**Finding the strain along [100] under uniaxial stress that gives TiSiO4 (Cmmm) a target mean nearest-neighbour distance**

We want the strain along [100] under uniaxial stress at which TiSiO4 (Cmmm) has a mean nearest-neighbour distance of 1.8450 Å, give or take 0.0010 Å. The runs below use RPBE in GPAW. For this one, runs can be done at -2.25, -1.5, -0.75 and 0 % and nowhere in between.

Starting at 0 %, the run gives 1.8584 Å.

At this point the result is too high. The physics helps here: stretching a crystal usually moves its atoms apart. So −1.5 % is the sensible next step, and it returns 1.8479 Å.

From the last two results, a straight line hits the target at roughly −1.91 %. The nearest setting, −2.25 %, gives 1.8416 Å.

Neither −2.25 % nor −1.5 % is within the tolerance, although the target of 1.8450 Å sits between their results and no setting lies between them. The closest result belongs to −1.5 %: 1.8479 Å. A linear estimate places the target at about −1.85 %.